### Looking for the right maximum gap near the Fermi level among point defects in crystals that contain nitrogen

Which of 17 point defects in crystals that contain nitrogen has a maximum gap near the Fermi level of 2.450 eV, within 0.100 eV? Calculations with r2SCAN+D3(BJ)-ATM in the unnamed plane-wave code, one candidate at a time, can find out. The table below lists the change in volume per atom of each candidate, taken from earlier calculations.

| candidate | crystal structure | defect | change in volume (%) |
|---|---|---|---|
| SiN2 | Pa-3 | Na-doped, cell of 48 atoms | 2.6 |
| Sc7InN8 | C2/m | 6.25% C | 0.8 |
| YSc4N5 | C2/m | 4% C | 0.5 |
| CN | Pnnm | Ga-doped, cell of 64 atoms | 3.4 |
| GaAlN2 | P-4m2 | Si-doped, cell of 32 atoms | -0.3 |
| Sc3InN4 | P4/mmm | Cd-doped, cell of 32 atoms | 0.3 |
| InN | wurtzite | Ta-doped, cell of 36 atoms | 0.6 |
| GaInN2 | Cm | Ge-doped, cell of 36 atoms | 0.6 |
| Sc4In3N7 | C2/m | Sn-doped, cell of 28 atoms | -0.3 |
| Mg2PN3 | Cmc2_1 | As-doped, cell of 36 atoms | 6.3 |
| Mg2TaN3 | C2/m | Sn-doped, cell of 36 atoms | 0.9 |
| Zr3Hf3N4O6 | Cm | C-doped, cell of 32 atoms | 0.6 |
| SiGe5N8 | Pm | In-doped, cell of 28 atoms | 3.6 |
| CdCN2 | R-3m | Ge-doped, cell of 64 atoms | 1.5 |
| ScGa2N3 | P6_3mc | 6.25% Cd | 1.5 |
| CsCSN | Pnma | 12.5% Sb | 3.0 |
| GaN | wurtzite | 2.78% Re | 0.6 |

Earlier results for point defects in crystals that contain nitrogen show that those with a larger change in volume per atom mostly have a larger maximum gap near the Fermi level as well, which helps guide the choice.

Starting with Ta-doped InN, the calculation gives 0.271 eV.

To bring the value up, a crystal with a larger change in volume per atom is chosen: Ga-doped CN, at 3.4 %. It gives 2.920 eV.

A linear estimate aims at a change in volume per atom of about 2.9 %, and CsCSN with 12.5% Sb, at 3.0 %, is the nearest candidate remaining. It gives 2.493 eV.

This crystal fits, and the search ends here.